## Selecting among point defects in crystals that contain tin by maximum gap near the Fermi level

Which of 13 point defects in crystals that contain tin has a maximum gap near the Fermi level of 1.13 eV, within 0.10 eV? The maximum gap near the Fermi level is calculated with r2SCAN in VASP 6.6.1, one candidate at a time.

The table lists the distance to the site's neighbours of each candidate from earlier calculations.

<table>
<tr><th>candidate</th><th>crystal structure</th><th>defect</th><th>mean distance to neighbours (Å)</th></tr>
<tr><td>ZnSnP2</td><td>I-42d</td><td>Cu-doped, cell of 32 atoms</td><td>2.29</td></tr>
<tr><td>Mg2SiSnO6</td><td>R3</td><td>B-doped, cell of 40 atoms</td><td>2.18</td></tr>
<tr><td>Cu2ZnSnSe4</td><td>I-4</td><td>Cr-doped, cell of 32 atoms</td><td>2.53</td></tr>
<tr><td>ZnSnO3</td><td>R3c</td><td>Ge-doped, cell of 40 atoms</td><td>1.94</td></tr>
<tr><td>SiGe4SnN8</td><td>I-4</td><td>In-doped, cell of 28 atoms</td><td>2.10</td></tr>
<tr><td>SnPb2Se3</td><td>P-3m1</td><td>Te-doped, cell of 24 atoms</td><td>3.18</td></tr>
<tr><td>Mg2SnSe3</td><td>Immm</td><td>Ga-doped, cell of 30 atoms</td><td>2.85</td></tr>
<tr><td>Si3Ge2Sn</td><td>P3m1</td><td>Sb-doped, cell of 24 atoms</td><td>2.61</td></tr>
<tr><td>SnSiO4</td><td>P-42_1m</td><td>In-doped, cell of 24 atoms</td><td>2.11</td></tr>
<tr><td>Ti2SnPbO6</td><td>P4mm</td><td>16.7% F</td><td>2.05</td></tr>
<tr><td>SnSbPS6</td><td>R3</td><td>Pb-doped, cell of 36 atoms</td><td>2.88</td></tr>
<tr><td>SiGeSn2O8</td><td>Immm</td><td>P-doped, cell of 24 atoms</td><td>2.30</td></tr>
<tr><td>SnS2</td><td>Fd-3m</td><td>Ti-doped, cell of 24 atoms</td><td>2.47</td></tr>
</table>

For point defects in crystals that contain tin, earlier results link the distance to the site's neighbours to the maximum gap near the Fermi level: where the distance to the site's neighbours is larger, the maximum gap near the Fermi level is mostly smaller. The choice of candidates follows this.

Ti2SnPbO6 with 16.7% F comes first and gives a maximum gap near the Fermi level of 1.26 eV. With the value too high, the next candidate is In-doped SiGe4SnN8, with a larger distance to the site's neighbours (2.10 Å). It yields 1.22 eV. This crystal meets the target of 1.13 eV, so the search stops here.